To find the share of Te replaced by Se at which Ag2HgSiTe3O (Cm) had a formation energy of -0.50 eV/atom, within 0.01 eV/atom, a series of SevenNet-0 calculations was run in SevenNet 0.13.0. Runs were possible at 0, 33.3, 66.7 and 100 % and at no intermediate or further settings.

Starting at 33.3 %, the first result was -0.43 eV/atom. Too high a value had been obtained, and with only one run the direction was unclear. At 66.7 %, the second run gave -0.45 eV/atom.

That step moved towards the target without reaching it, and a run further on, at 100 %, gave -0.50 eV/atom. Since this fell within the tolerance, the search stopped after three runs.